One candidate at a time, the ionisation energy of 10 films that contain tin is calculated with HSE03 in VASP 6.6.1 until one comes to 6.426 eV, within 0.100 eV. The structures used here come from an earlier relaxation with PBEsol.

Previously calculated band gap for each candidate:

| candidate | crystal structure | film | band gap (eV) |
|---|---|---|---|
| MgTi2SnO6(0001) | – | 9 Å, Sn at the surface | 3.770 |
| GeSnTe2(010) | Cm | 8.6 Å | 0.748 |
| Si3SnCl(100) | – | 13 Å, H-capped, Cl at the surface | 1.206 |
| SnSiO4(001) | P-42_1m | 11.9 Å | 1.409 |
| SnS(010) | Pnma | 8.0 Å | 1.487 |
| TiSnS4(110) | Imma | 7.5 Å | 1.200 |
| ZnSnSb2(110) | I-42d | 8.9 Å | 0.383 |
| GeSnO4(010) | P2_1/c | 4.6 Å | 3.312 |
| SnO2(001) | Pa-3 | 10.2 Å | 1.723 |
| Si3SnH(100) | – | 13 Å, H-capped, H at the surface | 1.303 |

In earlier results for films that contain tin, the ionisation energy is mostly higher when the band gap is larger. This is used to choose the next candidate.

The first candidate is SnO2(001), with a calculated ionisation energy of 8.236 eV.

Since the value is above the target, a candidate with a smaller band gap follows: ZnSnSb2(110), at 0.383 eV. Result: 4.740 eV.

A linear estimate from the last two results gives a band gap of about 1.029 eV. The closest remaining candidate is TiSnS4(110) (1.200 eV), which yields 6.484 eV.

This is the crystal that was looked for, after three runs.